**Finding the pressure that gives H2C6S2I2O (P-1) the wanted maximum zone-centre phonon frequency without LO shift**

The question here is at which pressure the maximum zone-centre phonon frequency without LO shift of H2C6S2I2O (P-1) reaches 3174.0 cm⁻¹, within 3.0 cm⁻¹. I answer it with calculations using rVV10 in the unnamed plane-wave code. Runs are possible only at the following settings: 0, 2, 4 and 8 GPa.

The first run, at 0 GPa, gives 3142.6 cm⁻¹. The starting point was the extreme setting, and the value it produced was too low. Because no setting lies further out, the remaining candidates are all on one side. Running 4 GPa gives 3174.6 cm⁻¹. This meets the target of 3174.0 cm⁻¹ within the tolerance, which ends the search. Interpolated between the runs, 3174.0 cm⁻¹ exactly corresponds to roughly 3.93 GPa.